The question is which biaxial strain in the (001) plane brings the density of Rh (fcc) to 12.11 g/cm³, within 0.02 g/cm³. Calculations with GFN1-xTB in tblite answer it. The available settings are -1.6, -0.8, 0, +0.8 and +1.6 %. No others can be run.

At −1.6 %, the first result is 12.22 g/cm³. The value so far is too high. It is known that stretching a crystal usually lowers its density. This points to 0 %. The run there gave 12.01 g/cm³. A straight line through the last two runs reaches the target near −0.76 %. The nearest available setting is −0.8 %. It gives 12.12 g/cm³. This is within the tolerance. The search ends.